Target: a density of 7.26 g/cm³, within 0.10 g/cm³. The candidates are 10 crystals that contain antimony. We run PET-OMat-S calculations in UPET 0.3.1, one crystal after another.

Known values of mean atomic mass for the candidates:

| candidate | structure | mean atomic mass (u) |
|---|---|---|
| VCo2MoSb4 | P-6m2 | 94 |
| In6SbAs5 | P3m1 | 99 |
| Al3Ga4InSb8 | Pm | 91 |
| La2GaNiSb4 | P-4m2 | 112 |
| AlIn3Sb4 | Pmm2 | 107 |
| Ca2SbI | P3m1 | 82 |
| Pb2BiSbS6 | C2/m | 94 |
| Al3SbAs2 | Imm2 | 59 |
| K3ZnHg2Sb3 | R32 | 105 |
| In5Sb3As2 | I-4m2 | 109 |

We pick candidates using earlier results for crystals that contain antimony. In that group, mean atomic masses and densities mostly rise together.

1. The first candidate is In6SbAs5. Its density comes out as 5.33 g/cm³.
2. This is too low. So we pick a crystal with a higher mean atomic mass: La2GaNiSb4, at 112 u. It gives 7.28 g/cm³.

This is the crystal the search was after. It took two runs to find it.